This memo describes a search among 10 point defects in crystals that contain nitrogen for a crystal whose defect formation energy is 1.95 eV, within 0.20 eV. Each candidate is calculated in turn with r2SCAN in the unnamed code. The table below lists the outward shift of the neighbours of every candidate, taken from earlier calculations.

```
candidate,crystal structure,defect,mean outward shift of neighbours (Å)
GaB2As2N,P3m1,"B-on-Ga antisite, cell of 54 atoms",-0.29
Y8C3N,R-3m,"N-on-C antisite, cell of 24 atoms",-0.01
Nb2CN,Pmm2,"N vacancy, cell of 31 atoms",0.04
YN,P6_3/mmc,"Y vacancy, cell of 47 atoms",0.27
Hf3Ti3C2N4,Cm,"Ti vacancy (next to 3 C and 3 N), cell of 35 atoms",0.11
ScHf6N8,Fm-3m,"Hf vacancy, cell of 29 atoms",0.12
HfTi3CN3,R3m,"Hf vacancy, +4.5% biaxial strain in the (0001) plane, cell of 31 atoms",0.11
TiTaCN,R3m,"N vacancy, cell of 27 atoms",0.05
NbVN2,Pmm2,"Nb-on-V antisite, cell of 32 atoms",0.04
SiGe5N8,I-4,"N vacancy (next to 2 Ge and 1 Si), cell of 27 atoms",-0.05
```

For point defects in crystals that contain nitrogen, earlier results indicate that the defect formation energy is mostly higher where the outward shift of the neighbours is larger. The choice of candidates follows this trend.

Starting with the N vacancy in SiGe5N8, the calculated defect formation energy is 3.66 eV.

Since the value is too high, the next choice is the B-on-Ga antisite in GaB2As2N, with a smaller outward shift of the neighbours of -0.29 Å. The result is 1.99 eV.

That value is close enough to 1.95 eV, so this crystal is the one sought, found after two runs.